The task is to find a crystal with a product of resistivity and mean free path of 13.5 ×10⁻¹⁶ Ω m², within 0.3 ×10⁻¹⁶ Ω m², among 13 crystals of two elements. The product of resistivity and mean free path of each candidate is computed separately with PBEsol in VASP 6.6.1.

Earlier calculations give the following values of volume per atom for the candidates.

```
candidate	structure	volume per atom (Å³)
In2Cu	I4/mcm	19.17
SrLi	CsCl type	36.70
Na2Li	Cmcm	30.88
K3Ba	Fm-3m	67.94
Ni3Pt	Cu3Au type	11.66
FeAg3	Cu3Au type	15.73
Ga2Au	antifluorite	18.77
CoIr	P-3m1	12.50
TaGe3	I4/mmm	16.79
AlCu2	Cmcm	12.28
MoB2	R-3m	9.02
Mo2C	Pnnm	12.20
Nb2Mo3	I4/mmm	16.10
```

In earlier results for crystals of two elements, crystals with a larger volume per atom mostly have a larger product of resistivity and mean free path. This rule, which applies to crystals of two elements, directs the search.

We begin with FeAg3 and obtain 8.6 ×10⁻¹⁶ Ω m².

The result is below target, so a larger volume per atom is called for. Na2Li has 30.88 Å³ and comes out at 13.4 ×10⁻¹⁶ Ω m².

Since this agrees with the target 13.5 ×10⁻¹⁶ Ω m², the crystal sought has been found.